# Matching a wanted lattice parameter a for ZnInAsTe (R3m) by adjusting the share of As replaced by P

Question: at which share of As replaced by P does the lattice parameter a of ZnInAsTe (R3m) reach 7.4557 Å, within 0.0070 Å? We answer it with calculations using HISS in the unnamed plane-wave code. The available settings are 0, 33.3, 66.7 and 100 %. There are no runs at any other setting.

The first calculation, at 66.7 %, yields 7.3565 Å. That is too low, and one run does not tell us which way to go. So a second run at 100 %: it gives 7.3088 Å.

That step went the wrong way, so next is 0 %, on the other side. It gives 7.4531 Å. This lies within the tolerance of the target, and the search is done.